# The strain along [100] under uniaxial stress that gives Ti2CoCu (P4/mmm) a chosen uniaxial stress

At which strain along [100] under uniaxial stress does the uniaxial stress of Ti2CoCu (P4/mmm) reach 2.112 GPa? A deviation of 0.300 GPa is allowed. The runs use r2SCAN in the unnamed code. The settings at which a calculation may be performed are restricted to -2, -1, +1 and +2 %.

The first run is at +2 %. It gives 2.842 GPa. So far the result was too high. It is known that more stretching needs more tensile stress. That pointed to +1 % as the next setting. The run gave 1.396 GPa. Here the search stops without success. The results for +1 % and +2 % lie on either side of 2.112 GPa. No setting sits between these two. Neither result falls within the tolerance. Of the two, +1 % is closer, giving 1.396 GPa. A linear estimate places the target near +1.5 %.